This search looks for the pressure at which CaHf2PbO6 (Amm2) has a band gap of 3.791 eV, within 0.020 eV. Each run uses r2SCAN in VASP. Runs are available only at 0, 2.5, 5 and 10 GPa.

Starting at 5 GPa, the calculation gives 3.631 eV. This is too low. One run does not show which way to go, so a second run is made at 10 GPa. It gives 3.479 eV. A straight line through the last two runs reaches the target at about −0.3 GPa. The nearest available setting is 0 GPa. It gives 3.781 eV. The target of 3.791 eV is reached within the tolerance. The search ends here after three runs.